We want to know the pressure for which the density of BaS (rock salt) comes to 4.51 g/cm³ within 0.01 g/cm³. Calculations with r2SCAN, carried out in VASP, will tell us. For this task, the runs have been set up at 0, 1, 2 and 3 GPa and at no other settings.

A first run at 0 GPa gives a value of 4.25 g/cm³. Our current result is too low, and we know that pressure raises the density. This tells us which side of the range to search, and the next run, with 1 GPa, gives 4.34 g/cm³. The linear estimate based on the last two runs is about 2.9 GPa. Since 3 GPa is the nearest setting we have, we run there and find 4.51 g/cm³. That is close enough to the target of 4.51 g/cm³, and the search stops after three runs.